The task is to find, among 11 films that contain germanium, one with an ionisation energy of 4.54 eV, give or take 0.10 eV. Each candidate is calculated in turn with PBE+D3(BJ) in CP2K. Earlier calculations already give the band gap of each candidate. The table below lists them.

| candidate | crystal structure | film | band gap (eV) |
|---|---|---|---|
| Si2GeC(11-20) | R3m | 3.5 Å | 0.834 |
| Ga2SiGeO7(010) | Cm | 12.2 Å | 1.979 |
| GeSn3(11-20) | P3m1 | 6.8 Å, H-capped | 1.396 |
| Ge3N4(0001) | P6_3/m | 6.2 Å | 1.036 |
| GeSn(110) | zinc blende | 8.6 Å, H-capped | 0.684 |
| Ge3Cl(111) | – | 10 Å, H-capped, Cl at the surface | 0.326 |
| GeO2(0001) | P3_221 | 5.7 Å | 1.943 |
| GeSnO4(100) | P-42_1m | 9.2 Å | 1.298 |
| SiGeC(010) | Imm2 | 3.4 Å | 0.234 |
| Ge3H(111) | – | 10 Å, H-capped, H at the surface | 0.506 |
| GeSnPbC(11-20) | R3m | 8.1 Å | 0.298 |

Among films that contain germanium, a larger band gap usually goes with a higher ionisation energy. The search uses this as a guide.

The search opens with Ga2SiGeO7(010). Its ionisation energy is 7.38 eV. This is above the target. A candidate with a smaller band gap should help, and Si2GeC(11-20) has one, at 0.834 eV. Its result is 4.89 eV. A linear estimate from the last two results points to a band gap near 0.673 eV. The closest remaining candidate is GeSn(110), with 0.684 eV. Its result is 4.49 eV. This crystal is the one the search was looking for.